Screening crystals that contain tungsten for a target formation energy

We looked for a crystal with a formation energy of −0.41 eV/atom, within 0.04 eV/atom, among 15 crystals that contain tungsten. Each candidate was calculated in turn with rVV10 in the unnamed code.

Earlier calculations had already given the mean nearest-neighbour distance for every candidate. These values are collected below.

```
candidate         mean nearest-neighbour distance (Å)
ReW3TeS7 (P3m1)                                2.4670
WBrN (P-6m2)                                   2.3952
ZrW2MoTe8 (Pm)                                 2.8065
ZrWTe2Se2 (P3m1)                               2.7230
NbW2MoSe8 (Pmm2)                               2.5821
WSnSeS3 (P3m1)                                 2.5570
Nb2WMoSe4S4 (Pm)                               2.4959
W2MoS6 (P3m1)                                  2.4386
NbWTe4 (P-6m2)                                 2.8041
Re2W2Se7S (Pm)                                 2.5178
WMoO6 (P2_1/m)                                 1.7911
TiWMo2Te8 (Pmm2)                               2.7718
ZrWTe3S (P3m1)                                 2.7582
WSe2 (R3m)                                     2.5736
WSn3Te8 (P-6m2)                                3.0293
```

Previous results had indicated that, among crystals that contain tungsten, a larger mean nearest-neighbour distance usually meant a higher formation energy, and candidates were chosen with this in view. The first candidate was ZrWTe2Se2, whose formation energy came out at −0.51 eV/atom. The result fell short of the target, and a candidate with a larger mean nearest-neighbour distance was chosen, TiWMo2Te8 at 2.7718 Å. This gave −0.19 eV/atom. Too high a value led to ZrWTe3S, whose mean nearest-neighbour distance of 2.7582 Å was smaller. The calculation gave −0.42 eV/atom. This result met the target of −0.41 eV/atom within the tolerance, so the crystal sought had been identified after three runs.